### A wanted ionisation energy among films that contain nitrogen

The question is which of 15 films that contain nitrogen comes within 0.200 eV of an ionisation energy of 5.745 eV. Calculations with HSE06@PBE in GPAW check one candidate at a time. A prior relaxation with PBEsol supplies the structures used here.

From earlier calculations, the candidates have the following band gaps:

```
candidate	crystal structure	film	band gap (eV)
Ca2HN(10-10)	P-3m1	15.0 Å	1.380
MgSiN2(11-20)	R3m	6.2 Å	2.979
SrZnNF(100)	P4/nmm	3.7 Å	1.995
Al5GaN6(10-10)	–	9 Å, Al at the surface	4.114
LiMgN(101)	P4_2/mmc	11.5 Å	2.239
Al3InN4(010)	Cm	6.4 Å	2.950
Si2CN4(100)	Aea2	5.5 Å	4.985
AlGaInN3(11-20)	P3m1	8.1 Å	2.031
GaN(001)	–	8 Å, Ga at the surface	1.375
Si4PN3O2(110)	–	9 Å, P at the surface	2.925
Ta3N5(010)	Cmcm	10.2 Å	2.587
InAlN2(010)	Pmc2_1	5.8 Å	2.269
Al2GaN3(010)	Imm2	9.4 Å	3.531
Ga3AlN4(010)	Cm	7.9 Å	3.222
NbN(110)	I4_1md	7.1 Å	0.412
```

The choice follows a trend seen in earlier results for films that contain nitrogen. Those with a larger band gap mostly have a higher ionisation energy.

1. For GaN(001), the first candidate, the calculation gives 5.360 eV.
2. The result falls short of the target. We move to a larger band gap and pick Ca2HN(10-10) (1.380 eV), which gives 2.683 eV.
3. The rule of thumb fails for Ca2HN(10-10), whose result lies further from the target. Other factors than the band gap matter too. Since the value is too low, we choose Al2GaN3(010), whose band gap is larger at 3.531 eV. Its result is 6.604 eV.
4. A straight line through the last two results puts the target at a band gap of about 3.060 eV. Of the remaining candidates, MgSiN2(11-20) comes closest (2.979 eV) and gives 5.843 eV.

This crystal is the one the search looks for, and the search ends after four runs.